For BaSrRu2O6 (P4/mmm), the question is which strain along [110] under uniaxial stress gives a transverse strain of 0.24 %, to within 0.06 %. It is answered with PBE calculations in Quantum ESPRESSO 7.5. Only the following settings can be calculated: -2, -1, +1 and +2 %.

A first run at −2 % yields 0.57 %.

With the result too high and given that a crystal that is stretched in one direction usually shrinks across it, the search moves to −1 %: 0.28 %. That is close enough to 0.24 %, and the search finishes here.